We look for the biaxial strain in the (001) plane at which Ga2AsP (Cm) has a volume per atom of 23.6 Å³, within 0.1 Å³, and run PBE calculations in VASP 6.6.1 to find it. A run is possible at 0, +1.5, +3 and +4.5 %, and at no setting in between or beyond.

The search begins at +1.5 %, which gives 22.7 Å³. So far the result is too low. Because stretching a crystal usually gives it more volume, the next run uses +3 % and obtains 23.1 Å³. Drawing a straight line through the last two results, we expect the target at about +4.9 %. The run at +4.5 %, the nearest option, yields 23.6 Å³. That matches the target of 23.6 Å³ within the tolerance, and the search ends after three runs.